Calculations with rev-vdW-DF2 in VASP are used to search 10 tin-doped crystals for one with a change in volume per atom of 18.119 %, within 0.300 %. Only one candidate is calculated at a time. The following values of the distance to the site's neighbours are available from earlier calculations.

\begin{tabular}{lrrr}
\hline
candidate & crystal structure & defect & mean distance to neighbours (Å) \\
\hline
MnPS3 & C2/m & Sn-doped, cell of 30 atoms & 2.8492 \\
GeBi2Te4 & R-3m & Sn-doped, cell of 28 atoms & 3.1485 \\
GeSb4Te7 & P-3m1 & Sn-doped, cell of 36 atoms & 3.1399 \\
GeSb2Te4 & R3m & Sn-doped, cell of 28 atoms & 3.1117 \\
BN & P-6m2 & Sn-doped, cell of 36 atoms & 2.0181 \\
PtSeS & P3m1 & Sn-doped, cell of 27 atoms & 2.6219 \\
GeSb2Te2Se2 & R3m & Sn-doped, cell of 28 atoms & 3.0303 \\
GeSb2Se4 & R3m & Sn-doped, cell of 28 atoms & 2.9495 \\
FeClO & P2/c & Sn-doped, cell of 36 atoms & 2.0351 \\
HfTe2 & CdI2 type & Sn-doped, cell of 27 atoms & 3.0059 \\
\hline
\end{tabular}

The selection is guided by earlier results for tin-doped crystals, in which a larger distance to the site's neighbours mostly accompanies a smaller change in volume per atom.

The first candidate chosen is Sn-doped GeBi2Te4. Its change in volume per atom is calculated as -1.228 %.

A value below the target calls for a crystal with a smaller distance to the site's neighbours. The choice falls on Sn-doped BN (2.0181 Å), which yields 18.114 %.

This crystal meets the target within the tolerance, and no further candidates are examined after two runs.